The question here is at which pressure the lattice parameter a of TiSiO4 (F-43m) reaches 7.905 Å, to within 0.007 Å. We answer it with CHGNet 0.3.0 calculations in the chgnet package. Keep in mind that the search is limited to the settings 0, 1.5, 3 and 6 GPa, because runs can only be carried out at these.

To start, we try 0 GPa, which gives 7.939 Å.

The result so far is too high. Since pressure usually shortens the lattice parameters, the next setting should lie on the side that corrects this, so we ran 3 GPa, which gave 7.869 Å.

Assuming the result changes linearly through the last two runs, the target lies at about 1.5 GPa. Using the nearest possible setting, 1.5 GPa, we obtain 7.901 Å.

The value is within the tolerance, which completes the search after three runs.

For reference, all of these runs are collected in the following table, in the order they were carried out.

| pressure (GPa) | a (Å) |
|---|---|
| 0 | 7.939 |
| 3 | 7.869 |
| 1.5 | 7.901 |